**The minimum direct gap of crystals that contain silicon: a targeted search**

Aim of this experiment: find, among 9 crystals that contain silicon, one with a minimum direct gap of 6.2 eV (tolerance 0.2 eV). Method: optB88-vdW in CP2K 2026.2, one candidate after the other. The table below lists the mean atomic mass of each candidate, which is already known.

| candidate | structure | mean atomic mass (u) |
|---|---|---|
| HfSi2N4 | P2_1/m | 41.5 |
| Si3GeO8 | P2/m | 23.7 |
| SiO2 | Fd-3m | 20.0 |
| Si2GeO6 | C222 | 25.0 |
| Si3Ge5 | Cm | 55.9 |
| HfSiC2 | R3m | 57.6 |
| Si5Ge3 | Cmm2 | 44.8 |
| HfSiC2 | P3m1 | 57.6 |
| Si5Ge | P3m1 | 35.5 |

To guide the choice, we rely on a trend seen in earlier results for crystals that contain silicon: where the mean atomic mass is higher, the minimum direct gap is mostly smaller.

1. For Si5Ge3, the first candidate, the minimum direct gap is 0.6 eV.
2. The result is below the target. We therefore choose a candidate with a lower mean atomic mass, namely SiO2 (20.0 u), and obtain 6.2 eV.

Hence this crystal is the one we set out to find, and the search ends.